Which of 10 crystals that contain antimony has a transverse speed of sound of 2.817 km/s, within 0.060 km/s? To find out, we calculate the transverse speed of sound for one candidate after another with rev-vdW-DF2 in CP2K. Earlier calculations already give the volume per atom of each candidate, as listed in the table below.

```
candidate,structure,volume per atom (Å³)
ScNiSb,half-Heusler,19.01
Al2In2SbP3,Amm2,25.68
RuSb2,Pnnm,22.37
K2Pb2SbP,P3m1,35.56
BaMg2Sb2,P-3m1,33.27
InBSbN,P3m1,17.94
AlSb,zinc blende,30.21
InSb,zinc blende,36.60
RuSbAs,Pmn2_1,19.81
BSb,zinc blende,18.47
```

Since earlier results for crystals that contain antimony show that those with a larger volume per atom mostly have a lower transverse speed of sound, we let the volume per atom guide which candidate comes next.

Starting with InSb, the transverse speed of sound is 1.802 km/s. Below target. A candidate with a smaller volume per atom is taken: Al2In2SbP3, volume per atom = 25.68 Å³, giving 2.845 km/s. This crystal meets the tolerance, and the search closes after two runs.